## Selecting from crystals of space group Cmmm by volume per atom

The target is a volume per atom of 13.41 Å³, with a tolerance of 0.40 Å³. We compute candidates from 11 crystals of space group Cmmm one after the other, using PBE in VASP 6.6.1. For each candidate we already know the mean atomic mass, given below:

\begin{tabular}{lr}
\hline
candidate & mean atomic mass (u) \\
\hline
CoNi2RuSi8 & 42 \\
NdCoSi4 & 53 \\
ZrHfCr2N4 & 54 \\
SnPb3Se4 & 132 \\
Nd5In11Ni6 & 106 \\
HfGeO4 & 53 \\
Si3GeO8 & 24 \\
MnMoO4 & 36 \\
Mn3CoNi4 & 57 \\
HfW3S4O4 & 77 \\
BiAsO4 & 58 \\
\hline
\end{tabular}

Earlier results for crystals of space group Cmmm show that those with a higher mean atomic mass mostly have a larger volume per atom. This guides the choice of the next candidate.

1. For Si3GeO8, the first candidate, we obtain a volume per atom of 8.45 Å³.
2. Since the result is too low, we go to a higher mean atomic mass: HfGeO4, at 53 u, gives 11.26 Å³.
3. The last two results define a line that meets the target at a mean atomic mass of roughly 75 u. We choose HfW3S4O4, with 77 u, and get 15.23 Å³.
4. From a linear estimate through the last two points, the target lies at a mean atomic mass of about 66 u. BiAsO4, at 58 u, comes closest and returns 13.29 Å³.

That is within the tolerance, so the search has found its crystal.